## Tuning the volume per atom of SnP (rock salt) through the share of P replaced by As

This part of the report searches for the share of P replaced by As that gives SnP (rock salt) a volume per atom of 22.2 Å³, within 0.1 Å³, based on calculations with PET-OMAD-S in UPET. Only the settings 0, 25, 50, 75 and 100 % were available for the runs.

The search begins at 25 %, where the result is 21.5 Å³.

As the value so far is too low and one run gives no direction, a second calculation at 75 % was carried out, with the result 22.7 Å³.

A linear estimate from the last two runs puts the target near 54 %, so I chose the nearest available setting, 50 %, where the result is 22.1 Å³.

As this falls within the allowed deviation from 22.2 Å³, the search stopped here, having taken three runs in total.